Looking through crystals of space group R3m that contain antimony for a given mean nearest-neighbour distance

We search 15 crystals of space group R3m that contain antimony for a mean nearest-neighbour distance of 2.83 Å, within 0.02 Å, calculating one candidate at a time with PBEsol in VASP 6.6.1.

For each candidate, the mean atomic mass is already known. Here it is:

| candidate | mean atomic mass (u) |
|---|---|
| BiSbSe3 | 114 |
| GaInBiSb | 129 |
| In4SbP3 | 84 |
| BaTiNi2Sb2 | 91 |
| AlIn4Sb2As3 | 95 |
| Al7SbAs5P | 51 |
| InSbSe3 | 95 |
| AlGa3Sb4 | 90 |
| Al2B3Sb5 | 70 |
| Ga5Sb3As2 | 86 |
| Al3B2Sb2As3 | 57 |
| In3Au2Sb | 143 |
| SrAg3AuSb2 | 122 |
| ScCdSbS | 78 |
| Ga4SbAs2P3 | 64 |

For crystals of space group R3m that contain antimony, earlier results tell us something useful: when the mean atomic mass is higher, the mean nearest-neighbour distance is mostly larger too. So we let the mean atomic mass steer the search. Our first calculation, for InSbSe3, gives a mean nearest-neighbour distance of 2.77 Å. Since we're below the target, we try BiSbSe3, with its higher mean atomic mass of 114 u. It gives 2.85 Å. That matches what we want, so this crystal is our answer.